The aim is the biaxial strain in the (0001) plane that brings the density of MgZnSn2O6 (R3) to 6.024 g/cm³ within 0.010 g/cm³. The calculations use PBEsol in VASP. Calculations are available only at -2, -1, 0, +1 and +2 %.

The calculation at 0 %, the starting point, gives 6.162 g/cm³. The value so far is too high. Since stretching a crystal usually lowers its density, the next run used +2 %, which gave 6.018 g/cm³.

The result meets the target of 6.024 g/cm³ within the tolerance, ending the search after two runs. An interpolation between the runs puts the setting for exactly 6.024 g/cm³ at about +1.92 %.